For Zn (hcp), we vary the strain along [0001] under uniaxial stress and calculate the density with PBE in VASP 6.6.1 until it meets 7.11 g/cm³, within 0.01 g/cm³. We can run calculations only at -1, 0, +1 and +2 %.

Starting at +1 %, the calculation gives 7.01 g/cm³. Because stretching a crystal usually lowers its density, a result that is too low points to -1 % as the next setting. That run gives 7.13 g/cm³. Between -1 % and +1 % the result crosses the target, so we run at 0 % and get 7.07 g/cm³. The search ends without a match. -1 % and 0 % are adjacent settings whose results enclose the target of 7.11 g/cm³, but neither lies within the tolerance. The best result comes from -1 %, which gives 7.13 g/cm³. Interpolating linearly, the target corresponds to about -0.7 %.